For AlInAs2 (P-4m2), the minimum direct gap should reach 0.481 eV, within 0.005 eV. The task is to find the biaxial strain in the (001) plane at which this happens. Each run is a PBE calculation in Elk. The set of possible settings is -1, 0, +1 and +2 %, and no others can be run.

The search begins at 0 %. Here the result is 0.471 eV. The first result is too low. It is not yet clear which way to go. To find out, a run at +2 % follows. It gives 0.407 eV. The last step was in the wrong direction. The search turns around. The run at -1 % gives 0.497 eV. The settings -1 % and 0 % are neighbours. The target of 0.481 eV lies between their results. Neither result is within the tolerance. The closest one is 0 %, with 0.471 eV. A straight line between the two results reaches the target at about -0.4 %.